At what biaxial strain in the (001) plane does the mean nearest-neighbour distance of KMnCu3S4 (P-43m) come to 2.312 Å, within 0.001 Å? Calculations with MACE-MPA-0 in MACE answer this. The available settings are limited to -0.75, 0, +0.75 and +1.5 %.

At 0 %, the first calculation yields 2.315 Å. Our current value is too high, and stretching a crystal usually moves its atoms apart. The search therefore moves to -0.75 %, which gives 2.312 Å. The result falls within the tolerance, so the search is finished after two runs.